### Finding the biaxial strain in the (0001) plane that gives B6O (R-3m) a chosen isotopically pure lattice thermal conductivity at 300 K

What biaxial strain in the (0001) plane brings the isotopically pure lattice thermal conductivity at 300 K of B6O (R-3m) to 244.56 W/(m K)? We accept anything within 3.00 W/(m K) and find it with PET-OMAD-S calculations in UPET. The settings we can run are -3, -2, -1 and 0 %, and those are the only ones available to us.

Starting at 0 %, we get 219.90 W/(m K). Since the first run sat at one end of the range and its value was already too low, there is only one direction left to go. So we move to -1 %, which gives 246.57 W/(m K). This is close enough to 244.56 W/(m K), and we can stop after two runs.